Crystals of space group Pmn2_1: picking one by its density

Out of 11 crystals of space group Pmn2_1, we look for one with a density of 6.6 g/cm³, within 0.2 g/cm³, and compute the density one candidate at a time with r2SCAN+D3(BJ) in VASP 6.6.1.

The table gives the mean atomic mass of each candidate, which we know from the start:

```
candidate,mean atomic mass (u)
ReSnTe2S2,104.0
In2TeSe,109.1
Bi2S2ICl,107.4
SiP2C,25.5
W2Se3S,106.1
SnO,67.4
WTe2,146.3
CdSe4S,76.7
TiMoTe4,109.0
Bi2Se2ICl,123.0
SiCN2,17.0
```

If we look at earlier results for crystals of space group Pmn2_1, a higher mean atomic mass mostly comes with a higher density. We choose the next candidate with that in mind.

We try CdSe4S first and find 4.0 g/cm³.

That lands too low. We choose Bi2Se2ICl, which has a higher mean atomic mass of 123.0 u, and get 6.6 g/cm³.

Here we find it: this is the crystal we are after.